Which of 9 crystals that contain gadolinium has a density of states near the Fermi level of 0.629 states/eV per atom, within 0.020 states/eV per atom? Density of states near the Fermi level is calculated one candidate at a time with LDA in PySCF. Before these runs, each structure was relaxed with PBEsol.

Mean atomic mass, already known, for each candidate:

```
candidate            mean atomic mass (u)
SmGd (NiAs type)                    153.8
GdRh3B (Pm-3m)                       95.4
GdCd (CsCl type)                    134.8
GdIr3 (Cu3Au type)                  183.5
GdSn3 (Cu3Au type)                  128.3
GdAl2 (cubic Laves)                  70.4
GdYGe2 (Amm2)                        97.9
GdAg (CsCl type)                    132.6
GdC2 (I4/mmm)                        60.4
```

The choice is guided by earlier results for crystals that contain gadolinium: where the mean atomic mass is higher, the density of states near the Fermi level is mostly higher.

Run 1 is GdSn3, with density of states near the Fermi level at 0.476 states/eV per atom. The value lies below the target, and a candidate with a higher mean atomic mass is taken: GdCd (134.8 u), which gives 0.632 states/eV per atom. This is the crystal sought, found after two runs.